# Screening crystals of the Cu3Au type for a target density

Which of 13 crystals of the Cu3Au type has a density of 18.97 g/cm³? A deviation of up to 0.40 g/cm³ is accepted. The density is computed with SevenNet-l3i5 in SevenNet 0.13.0, for one crystal after another. For all candidates, the mean atomic mass is known in advance. It is listed in the following table.

```
candidate  mean atomic mass (u)
VPd3                      92.55
Nd3Tl                    159.28
VIr3                     156.90
Cu3Pt                     96.43
Ni3Sn                     73.70
FeIr3                    158.13
Zn3Mo                     73.02
NbIr3                    167.39
Mn3Pd                     67.81
PtW3                     186.65
Pd3Ge                     97.97
TiZn3                     61.00
Nb3Sn                     99.36
```

Among crystals of the Cu3Au type, a higher mean atomic mass mostly goes with a higher density. The search uses this to choose the next candidate.

The first calculation is for VIr3. The density is 18.41 g/cm³.

The value is too low. FeIr3 is calculated next, because its mean atomic mass of 158.13 u is higher. The result is 19.01 g/cm³.

Its result matches the target of 18.97 g/cm³ within the tolerance. This crystal is the one sought.